# Share of S replaced by Se needed for a chosen lattice parameter a in Cd2TeS (P3m1)

This search finds the share of S replaced by Se for which the lattice parameter a of Cd2TeS (P3m1) equals 4.4080 Å within 0.0050 Å. Calculations: PBEsol, the unnamed code. We can only run the calculations at 0, 33.3, 66.7 and 100 %.

At 33.3 %, the first run gives 4.3792 Å. That is too low. We need a second point to see the trend and choose 66.7 %. The result is 4.4112 Å. The result meets the tolerance. We stop here. An interpolation between runs puts exactly 4.4080 Å at about 63.4 %.